This experiment searches 9 crystals of space group P4/mmm for a net spin moment per atom of 0.299 μB, allowing 0.020 μB either way. Each candidate is calculated separately with PBEsol, using Quantum ESPRESSO 7.5. The geometries come from a prior relaxation with PBE, a method other than the one used for the properties. The density of states near the Fermi level of each candidate is known from earlier calculations and is listed in the table below.

```
candidate  DOS within 0.2 eV of the Fermi level (states/eV per atom)
ScMn2CuS4                                                       0.51
LaTiAl2O6                                                       0.25
YCoPb5                                                          0.63
Cu6PdRuN2                                                       0.50
Cr6PdRuN2                                                       1.09
Co2IrRu                                                         1.27
Co2NiIr                                                         1.49
La2TiFeO6                                                       0.31
LaMn2Ge2C                                                       0.70
```

In earlier results for crystals of space group P4/mmm, those with a higher density of states near the Fermi level mostly also had a larger net spin moment per atom. This trend is used to decide which candidate to try next.

The first run is for Co2NiIr and gives 1.079 μB. The result lies above the target, which points to a lower density of states near the Fermi level. The next candidate is La2TiFeO6, with 0.31 states/eV per atom, and it gives 0.308 μB. The result matches the target of 0.299 μB within the tolerance, and this crystal is the one sought. The search ends after two runs.